### Finding the biaxial strain in the (11-20) plane that gives SiC (wurtzite) a desired density

We want to find the biaxial strain in the (11-20) plane at which SiC (wurtzite) has a density of 3.15 g/cm³, to within 0.01 g/cm³, using PBEsol calculations in GPAW. Calculations are available only at the following settings: -2, -1, 0, +1 and +2 %.

A first calculation at 0 % yields 3.20 g/cm³. The value so far is too high. Since stretching a crystal usually lowers its density, the next setting to try is +2 %, which gives 3.10 g/cm³. Drawing a straight line through the two most recent results, the target lies at roughly +1.0 %. At the nearest setting, +1 %, the result is 3.15 g/cm³. The result lies within the tolerance of the target value, so no further runs are needed.